### Pressure needed to reach a target mean nearest-neighbour distance for Al2CoNi (P4/mmm)

For Al2CoNi (P4/mmm), runs with EAM in LAMMPS search for the pressure that brings the mean nearest-neighbour distance to 2.450 Å, within 0.001 Å. Runs are possible only at 0, 1.5, 3, 4.5 and 6 GPa.

The search begins at 3 GPa, with a result of 2.444 Å. It is known that pressure usually brings the atoms closer together. With the current value too low, that points to 1.5 GPa, and the run there gives 2.451 Å. This falls within the tolerance, so the search for 2.450 Å ends with two runs. Between the runs, an interpolation places exactly 2.450 Å at about 1.71 GPa.